At which strain along [010] under uniaxial stress does Hg4GeSnSe8 (C2) reach a density of 6.595 g/cm³, within 0.007 g/cm³? We answer that by running PBE calculations in the unnamed code. We can only run it at 0, +1.2, +2.4 and +3.6 %, so those are the settings to pick from.

First try: +3.6 %, which gives 6.496 g/cm³. So far the result is too low. The physics helps here: stretching a crystal usually lowers its density. Following that, we pick +2.4 %, which comes out at 6.535 g/cm³.

A linear estimate based on the last two runs says about +0.6 %. The nearest setting we have is 0 %, giving 6.610 g/cm³. The results at 0 % and +2.4 % straddle the target, so we go to +1.2 %, between the two, and get 6.573 g/cm³. The target of 6.595 g/cm³ lies between the results for 0 % and +1.2 %, which are neighbouring settings, but neither one is within the tolerance. The closer of the two is 0 %, at 6.610 g/cm³. A straight line between the two results would hit the target at about +0.5 %.